We want the change in volume per atom of Ge2SnTe3 (I4/mmm) to come to -5.106 %, give or take 0.300 %, and we look for the pressure that does this. Each run is a PBEsol calculation in GPAW. Our choice is restricted to 1.5, 3, 4.5 and 6 GPa, because these are the only settings at which a run can be done.

We start at 1.5 GPa and obtain -2.739 %. The first run used a setting at one end of the range, and its value came out too high. That leaves only settings on one side, so the next run uses 3 GPa, which gives -5.115 %. This is close enough to -5.106 %, so the search is complete after two runs.